We ask which of 12 crystals of two elements has a band gap of 0.682 eV, within 0.100 eV, and calculate the band gap one candidate at a time with r2SCAN+D4 in VASP. Earlier calculations give the mean nearest-neighbour distance of each candidate, as the table lists.

```
candidate           mean nearest-neighbour distance (Å)
Sb2Se3 (R-3m)                                      2.83
SrMg (CsCl type)                                   3.62
Sb2Te3 (R-3m)                                      3.03
MgF2 (CdI2 type)                                   1.99
CuCl (zinc blende)                                 2.31
BeTe (zinc blende)                                 2.44
InSe (P6_3/mmc)                                    2.65
BaO2 (I4/mmm)                                      1.88
SiC (WC type)                                      2.08
Sb2S3 (R-3m)                                       2.70
Bi2Se3 (R-3m)                                      2.90
HgF (I4/mmm)                                       2.18
```

Earlier results for crystals of two elements show that those with a larger mean nearest-neighbour distance mostly have a smaller band gap. This guides the choice of candidates.

The search starts with Sb2Te3 and yields 0.329 eV. The value falls short, so we move to Bi2Se3, with a smaller mean nearest-neighbour distance of 2.90 Å. It returns 0.665 eV. With this result the search finds its crystal and stops after two runs.